## Searching crystals of space group Cm that contain sulfur for a target formation energy

The aim was to identify which of 8 crystals of space group Cm that contain sulfur had a formation energy of −0.63 eV/atom within 0.01 eV/atom. Candidates were calculated one after the other with r2SCAN in VASP 6.6.1. The table below gives the known mean atomic mass of each candidate.

| candidate | mean atomic mass (u) |
|---|---|
| Cd5SnSeS5 | 76.7 |
| Mg5Se2S3 | 37.6 |
| Sn4Te2SeS5 | 80.8 |
| NaGaHg2Se3S | 95.4 |
| HfCu2HgSeS3 | 85.2 |
| Zn4Cd2Te2SeS3 | 76.4 |
| Zn3CdTeSe2S | 78.3 |
| MgCd4HgS6 | 72.2 |

The selection relied on a trend observed earlier for crystals of space group Cm that contain sulfur: where the mean atomic mass was higher, the formation energy was mostly higher as well. For HfCu2HgSeS3, calculated first, the formation energy came out as −0.73 eV/atom. The value lay below the target, and the search moved to a higher mean atomic mass. The candidate NaGaHg2Se3S, with a mean atomic mass of 95.4 u, gave −0.63 eV/atom. This crystal was accordingly the one sought, and no further candidates were examined after two runs.